The search concerns which of 14 crystals of four elements has a formation energy of -2.03 eV/atom to within 0.10 eV/atom. Candidates are evaluated one by one using SevenNet-l3i5 in SevenNet.

Values of the mean nearest-neighbour distance from earlier calculations are given below for all candidates.

```
candidate    structure  mean nearest-neighbour distance (Å)
ZrHfTi2O8           Cm                                 1.92
Mg2Sc3AlO8        R-3m                                 2.01
BaSr3Cl4F4        I4mm                                 2.74
ZnAl2Ga2Pt         R3m                                 2.55
Ge6TeSe2S3      P4/mmm                                 2.76
HfGeSn2O8         P2/m                                 2.02
HfCu4SnO8         P2/m                                 1.95
Zn4PbTe2Se3        R3m                                 2.60
TiPbSeO2          P4mm                                 2.18
Al3AsPN           P3m1                                 2.16
Sr2HfSnO6       P4/mmm                                 2.23
Rb2LiOs2O6         R-3                                 2.19
GaInTeSe          P2/m                                 2.85
Mn2Ni4AuSi        R-3m                                 2.41
```

The choice of candidates is guided by earlier results for crystals of four elements, in which those with a larger mean nearest-neighbour distance mostly show a higher formation energy.

1. For Al3AsPN, chosen as the starting candidate, the formation energy is found to be -0.55 eV/atom.
2. The value exceeds the target, so a candidate with a smaller mean nearest-neighbour distance is chosen. For ZrHfTi2O8 (1.92 Å), -3.24 eV/atom is obtained.
3. From a straight line through the two most recent results, a mean nearest-neighbour distance of about 2.03 Å is expected to meet the target. HfGeSn2O8 (2.02 Å) comes closest among those left and gives -2.08 eV/atom.

The target of -2.03 eV/atom is thus met by this crystal, and no further candidates were examined.